Problem: at which thickness of a film with (110) faces does the mean nearest-neighbour distance of Mo (bcc) reach 2.6950 Å, within 0.0020 Å? Calculations with CHGNet 0.3.0 in the chgnet package answer this. Runs can be done only at 6.7, 11.2, 15.7 and 20.1 Å.

Run one is made at 6.7 Å and gives 2.6737 Å. Result of the first run: too low, at an extreme setting. That leaves the settings on one side only. Next: 11.2 Å, which gives 2.6764 Å. Further in the same direction, at 15.7 Å, the result is 2.6961 Å. Here the result meets the target of 2.6950 Å within the tolerance, and the search is finished.

For reference, here are all the runs in the sequence in which they were made.

```
thickness (Å)  mean nearest-neighbour distance (Å)
6.7                                         2.6737
11.2                                        2.6764
15.7                                        2.6961
```